At which strain along [0001] under uniaxial stress does the minimum optical phonon frequency of AlAgO2 (P6_3/mmc) come to 49.30 cm⁻¹, within 1.00 cm⁻¹? We settle this by calculations with PBEsol+D3(BJ) in the unnamed plane-wave code. Calculations are available only at the following settings: 0, +1, +2 and +3 %.

The search opens with a run at 0 %, which gives 47.03 cm⁻¹.

The opening run was placed at the edge of the range of settings. Its result fell short of the target, which leaves only the settings on one side to explore. Moving to +1 % gives 52.43 cm⁻¹. Neither 0 % nor +1 % gives a result within the tolerance, although the target of 49.30 cm⁻¹ lies between their results. Since they are neighbouring settings, there is nothing left to try. We report 0 % as the closest, with 47.03 cm⁻¹, and note that a straight line between the two results reaches the target near +0.4 %.